The task was to find the biaxial strain in the (0001) plane that brought the maximum zone-centre phonon frequency without LO shift of ScAlN2 (P3m1) to 681.92 cm⁻¹, within 3.00 cm⁻¹. Calculations were done with PBE in Quantum ESPRESSO 7.5. The available runs covered -3, -1.5, 0, +1.5 and +3 % and no other settings.

We started at +1.5 %, which gave 639.96 cm⁻¹. As the value was too low and the direction unclear, we made a second run at 0 %. The result was 654.41 cm⁻¹. From a straight line through the last two points, the target lay at about −2.9 %. The run at −3 %, the nearest setting, gave 683.03 cm⁻¹. This was within the tolerance, and the search ended after three runs.